Here is our question. Which of 11 crystals of space group Cmc2_1 has a maximum zone-centre phonon frequency without LO shift of 524.7 cm⁻¹, within 30.0 cm⁻¹? We calculate the maximum zone-centre phonon frequency without LO shift for one candidate at a time, using PET-OMAD-S in UPET 0.3.1.

Earlier calculations give the volume per atom of each candidate. The table below lists these values.

<table>
<tr><th>candidate</th><th>volume per atom (Å³)</th></tr>
<tr><td>Cu2SiO3</td><td>11.823</td></tr>
<tr><td>MoAsP</td><td>15.458</td></tr>
<tr><td>Si2SnC3</td><td>11.922</td></tr>
<tr><td>Mg2CdSeS2</td><td>24.329</td></tr>
<tr><td>Si2P2O</td><td>18.154</td></tr>
<tr><td>Li2SiO3</td><td>9.812</td></tr>
<tr><td>GePb3C2</td><td>21.889</td></tr>
<tr><td>AlGa2As3</td><td>22.784</td></tr>
<tr><td>Sc2AlN3</td><td>12.080</td></tr>
<tr><td>CuAu2Sn3</td><td>21.105</td></tr>
<tr><td>WP2</td><td>14.520</td></tr>
</table>

For crystals of space group Cmc2_1, a larger volume per atom mostly goes with a lower maximum zone-centre phonon frequency without LO shift. Earlier results show this. It helps us pick the next candidate.

The first candidate is Li2SiO3. Its maximum zone-centre phonon frequency without LO shift comes out as 1006.0 cm⁻¹.

This result is too high. So we pick a crystal with a larger volume per atom. We choose Si2P2O, whose volume per atom is 18.154 Å³. It gives 879.6 cm⁻¹.

The result is above what we want. We turn to Mg2CdSeS2, which has a larger volume per atom of 24.329 Å³. Its calculation gives 341.1 cm⁻¹.

By a straight line through the last two points, the target lies near 22.224 Å³ in volume per atom. GePb3C2 (21.889 Å³) is nearest and gives 517.7 cm⁻¹.

This crystal is the one we wanted. The search ends after four runs.